Search among crystals that contain carbon for a target mean nearest-neighbour distance

Target: a mean nearest-neighbour distance of 1.822 Å, within 0.010 Å. Candidates: 11 crystals that contain carbon. Method: MACE-MPA-0 in MACE 0.3.16, one candidate per run.

The following table gives the mean atomic mass of each candidate, known before the search.

```json
[
  {"candidate": "SiGeCSO (Cc)", "mean atomic mass (u)": 32.2},
  {"candidate": "Gd2YSbC (P4/mmm)", "mean atomic mass (u)": 107.4},
  {"candidate": "Ta3Al3C5 (Cm)", "mean atomic mass (u)": 62.2},
  {"candidate": "HfTiSiC (R3m)", "mean atomic mass (u)": 66.6},
  {"candidate": "HfMo2SiC2 (P3m1)", "mean atomic mass (u)": 70.4},
  {"candidate": "V2C (CdI2 type)", "mean atomic mass (u)": 38.0},
  {"candidate": "TaVC2 (P-6m2)", "mean atomic mass (u)": 64.0},
  {"candidate": "VSi2SnC2 (P3m1)", "mean atomic mass (u)": 41.6},
  {"candidate": "Si4GeSnC4 (Imm2)", "mean atomic mass (u)": 35.2},
  {"candidate": "Hf2NbSiC4 (P3m1)", "mean atomic mass (u)": 65.8},
  {"candidate": "Si5C (P-6m2)", "mean atomic mass (u)": 25.4}
]
```

The search is guided by earlier results for crystals that contain carbon, in which a higher mean atomic mass mostly came with a larger mean nearest-neighbour distance.

The search starts with Hf2NbSiC4, which gives 2.052 Å.

The result exceeds the target. Next comes VSi2SnC2, whose mean atomic mass is lower at 41.6 u. Result: 2.073 Å.

VSi2SnC2 moved the value away from the target. The mean atomic mass is therefore not the only factor, and the search continues. Since the value is above the target, the search moves to a lower mean atomic mass. SiGeCSO, at 32.2 u, yields 1.825 Å.

SiGeCSO meets the target of 1.822 Å with 1.825 Å, after three runs.